For Nb8As3P5 (Cm), we seek the biaxial strain in the (001) plane at which the mean nearest-neighbour distance comes to 2.556 Å within 0.001 Å, using PBEsol calculations in the unnamed code. Calculations are available only at 0, +1, +2 and +3 %, so the answer must be chosen from these settings.

Starting at +2 % gives 2.550 Å. The value so far is too low. Since stretching a crystal usually moves its atoms apart, the next run uses +3 %, which gives 2.557 Å. The result is within the tolerance, which ends the search after two runs.